Task: among 12 crystals of space group Pm, find one with a transverse speed of sound of 1.5 km/s, within 0.1 km/s. Each candidate is calculated separately with MACE-MPA-0 in MACE 0.3.16. The table below lists the mean nearest-neighbour distance of every candidate, taken from earlier calculations.

| candidate | mean nearest-neighbour distance (Å) |
|---|---|
| Zr3HfSi2C2 | 2.32 |
| TaNbN2 | 2.07 |
| Al2Ni2Cu3Ag3 | 2.58 |
| Nb3WC2N2 | 2.18 |
| Al4As3P | 2.44 |
| WGeO5 | 1.89 |
| NiPd3Ge4 | 2.47 |
| CdGeH2O4 | 1.42 |
| MgCdHg2Te3S | 2.71 |
| ZrTa2NbSi3Ge | 2.57 |
| Rb2Y2S3O | 2.70 |
| Re3MoSb2S4 | 2.44 |

Earlier results for crystals of space group Pm show that those with a larger mean nearest-neighbour distance mostly have a lower transverse speed of sound, and this guides the choice.

Starting with TaNbN2, the result is 3.0 km/s.

That is too high, so the next candidate should have a larger mean nearest-neighbour distance: Rb2Y2S3O, with 2.70 Å. It gives 2.5 km/s.

With the value above the target, MgCdHg2Te3S is chosen for its larger mean nearest-neighbour distance of 2.71 Å. It yields 1.5 km/s.

Here the search ends, since this is the crystal we wanted.